So we have 13 crystals of space group P-62m to pick from. Target transverse speed of sound: 1.7 km/s, tolerance 0.1 km/s. Calculations are PBEsol in the unnamed plane-wave code, one crystal at a time.

What we know going in is the mean atomic mass of every candidate:

```
candidate    mean atomic mass (u)
Ti3Ta3SiGe2                    96
Ti3In3Ir2                     109
Ca3Ag3AsP2                     65
HfTiSi                         85
Sc3Al3Ga2Ru                    51
Mg6Se5S                        48
NiRu2                          87
Pd5Mo                         105
TiNiSi                         45
Ca3Ag3SbAs2                    79
Al2Ir                          82
Zr3Al3Cu2Rh                    65
HfAgSn                        135
```

For crystals of space group P-62m, a higher mean atomic mass mostly goes with a lower transverse speed of sound. That is what earlier results show. So it guides our choice. We start with Ti3In3Ir2. Its transverse speed of sound comes out at 2.7 km/s. The value is too high, so we move to a higher mean atomic mass. We take HfAgSn (135 u) and get 1.7 km/s. That is close enough to 1.7 km/s. We are done after two runs.